The task is to find, among 11 films with (100) faces, a crystal whose ionisation energy is 6.09 eV within 0.08 eV. The calculations use HSE06 in VASP 6.6.1. They are done one candidate at a time. These calculations use structures that were relaxed with r2SCAN.

The band gap of every candidate is known from earlier calculations. Here they are.

| candidate | crystal structure | film | band gap (eV) |
|---|---|---|---|
| GaTlSe2(100) | I4/mcm | 4.0 Å | 1.5 |
| AlIn2Sb3(100) | I-4m2 | 4.5 Å | 1.7 |
| PbHBrO(100) | Pnma | 10.9 Å | 3.8 |
| MnSeO3(100) | Pnma | 6.0 Å | 3.8 |
| In2AgAsSe2(100) | I-4m2 | 4.3 Å | 1.1 |
| Sc2GeTe4(100) | I-4m2 | 5.8 Å | 1.4 |
| SrCaTi2O6(100) | I-42m | 8.1 Å | 3.9 |
| B3P2N(100) | Imm2 | 6.0 Å | 1.9 |
| ScTaO4(100) | I-4m2 | 3.9 Å | 5.8 |
| SnPbTeSe(100) | P4/nmm | 8.8 Å | 1.0 |
| Al2Ga3Sb4As(100) | Imm2 | 4.3 Å | 1.5 |

For films with (100) faces, band gap and ionisation energy tend to rise together. A larger band gap mostly means a higher ionisation energy. This trend steers the search.

We calculate Sc2GeTe4(100) first. Its ionisation energy is 5.26 eV. The last result is too low. So the next candidate has a larger band gap: B3P2N(100), at 1.9 eV. It gives 6.10 eV. This is the crystal we were looking for. Its result matches the target, 6.09 eV.